For NaN3 (C2/m), which pressure gives a band gap of 4.145 eV, within 0.030 eV? We answer this with calculations in VASP, using PBEsol. The choice of settings is limited to 0, 1.5, 3, 4.5 and 6 GPa, and no further values can be calculated.

The first run, at 4.5 GPa, gives 4.280 eV. This is above the target. With only one result, the direction is not yet known, so a second run at 6 GPa is needed. It yields 4.288 eV. The last step went the wrong way, so the next run is at 3 GPa, on the other side. It gives 4.191 eV. From the last two runs, a linear estimate places the target near 1.6 GPa. The run at 1.5 GPa, the nearest available, yields 4.061 eV. No available setting meets the tolerance. The neighbouring settings 1.5 GPa and 3 GPa give results on either side of 4.145 eV, and the closest is 3 GPa, at 4.191 eV. Interpolating linearly between them, the target would be reached at roughly 2.5 GPa.